**Looking through crystals that contain selenium for the right band gap**

We had 9 crystals that contain selenium and wanted one with a band gap of 1.487 eV, give or take 0.060 eV. Each candidate took its own HSE06 calculation in the unnamed code, one after the other. Before any of this, the crystal structures had been relaxed with r2SCAN.

This was the mean atomic mass we already knew for each candidate:

```
candidate,structure,mean atomic mass (u)
PbSeS,P4/mbm,106.08
ZnGaAgSe3,Cm,79.98
Zn4TeSe2S,Pmm2,72.39
Sc2Se3,Immm,65.37
ZnAu2SnSe4,I-42m,111.74
HfSnSe4,Imma,102.18
RuPSe,P2_1/c,70.34
HgPb2TeSe2,Immm,150.09
Cd6Te3Se2S,P3m1,103.94
```

For crystals that contain selenium, earlier results suggested that when the mean atomic mass was higher, the band gap was mostly smaller. That steered the choice.

First up was HgPb2TeSe2. Its band gap was 0.000 eV. That was too low, so the next crystal had a lower mean atomic mass. It was ZnGaAgSe3, with 79.98 u, and it gave 1.098 eV. The value was too low. Next came Sc2Se3, a crystal with a lower mean atomic mass (65.37 u), and it gave 1.450 eV. That matched the target of 1.487 eV, and the search ended after three runs.